### Finding the biaxial strain in the (0001) plane at which Si2Ge5Sn (R3m) reaches a chosen mean nearest-neighbour distance

Calculations with PET-OMAD-S in UPET are used to find out which biaxial strain in the (0001) plane brings the mean nearest-neighbour distance of Si2Ge5Sn (R3m) to 2.456 Å, to within 0.001 Å. No settings other than -1.5, -0.75, 0, +0.75 and +1.5 % can be used in the calculations.

A first run is made at 0 %, and it gives 2.450 Å. At this stage the value is too low. Since stretching a crystal usually moves its atoms apart, the search moved to +0.75 %, and the calculation there gave 2.456 Å. With this value inside the tolerance, the search is finished.